The in-plane stress of Rb2PtI6 (Fm-3m) should come to 0.21 GPa, within 0.05 GPa. The question is which biaxial strain in the (001) plane achieves this, and r2SCAN calculations in VASP 6.6.1 settle it. Runs were possible at a fixed set of values, namely -3, -1.5, +1.5 and +3 %.

We start at +3 %. The result is 0.33 GPa. A known effect guides the next step: more stretching needs more tensile stress. The value so far is too high. So the search moves to −1.5 %. That run gives −0.29 GPa. Drawing a straight line through the last two results points to about +2.1 %. The closest setting we can use is +1.5 %. It gives 0.20 GPa. This result is close enough to the target of 0.21 GPa. The search is over after three runs.